Here we search for the biaxial strain in the (001) plane that gives BN (zinc blende) an isotopically pure lattice thermal conductivity at 300 K of 1443 W/(m K), within 30 W/(m K). Each run is a calculation with PBEsol in ABINIT 10.8.3. One practical point before we go on: calculations can be done only at -1.5, 0, +1.5 and +3 %.

The first run, at 0 %, gives 1919 W/(m K). That is too high, and one run alone does not tell us which way to go, so we make a second run at +1.5 %. It gives 1677 W/(m K).

Following a straight line through the last two runs, the target should be at about +3.0 %. So we try +3 %, the nearest available setting, and get 1425 W/(m K). This result is within the tolerance, and we are done after three runs.